**How biaxial strain in the (001) plane controls the minimum optical phonon frequency of AlNi (CsCl type)**

Goal of this search: a minimum optical phonon frequency of 307.7 cm⁻¹ for AlNi (CsCl type), with a tolerance of 0.6 cm⁻¹. The setting varied is biaxial strain in the (001) plane. Calculations use PBEsol in the unnamed plane-wave code. The choice of settings is fixed. Calculations can be done at -1.5, -0.75, +0.75 and +1.5 %, and at no other values.

The search begins at -0.75 %, with a result of 306.3 cm⁻¹.

That is too low. One run does not show which way to go. So a second run follows at +0.75 %. It gives 298.0 cm⁻¹.

The change went the wrong way. So the next run is at -1.5 %. The result is 307.9 cm⁻¹.

That is close enough to 307.7 cm⁻¹. The search stops after three runs.